Selecting among crystals that contain silicon by band gap

The task is to find which of 13 crystals that contain silicon has a band gap of 7.9 eV, within 0.3 eV. The band gap is computed with mBJ in VASP, one candidate at a time. Keep in mind that the geometries come from an earlier relaxation with PBEsol.

The table below gives the known mean atomic mass of each candidate.

\begin{tabular}{lrr}
\hline
candidate & structure & mean atomic mass (u) \\
\hline
HfSi2N4 & I-42d & 41.5 \\
Si15C & Amm2 & 27.1 \\
Na2Si2O5 & I4\_1/a & 20.2 \\
Hf2SiGeO8 & I-4m2 & 48.8 \\
HfPdSi & Pnma & 104.3 \\
Si5SnC6 & Cm & 27.6 \\
Mg2SiO4 & spinel & 20.1 \\
Sc2SiGeO7 & Cm & 27.5 \\
SiGe & R-3m & 50.4 \\
SiSn3O8 & Cmmm & 42.7 \\
Si7Pb & Cm & 50.5 \\
SiGe4Sn & C2 & 72.9 \\
HfSiO4 & I4\_1md & 45.1 \\
\hline
\end{tabular}

We rely on a trend seen earlier for crystals that contain silicon: where the mean atomic mass is higher, the band gap is mostly smaller. This helps decide which candidate comes next. The calculation for Hf2SiGeO8, our first candidate, returns 6.8 eV. Too low. We move to a crystal with a lower mean atomic mass, namely HfSi2N4 (41.5 u), which gives 4.1 eV. With HfSi2N4, the value moved further from the target, which the rule of thumb did not predict. Mean atomic mass alone is not enough, so we keep searching. To bring the value up toward the target, we try a lower mean atomic mass. Na2Si2O5, at 20.2 u, gives 7.8 eV. That result is within the tolerance, so this crystal is the one sought.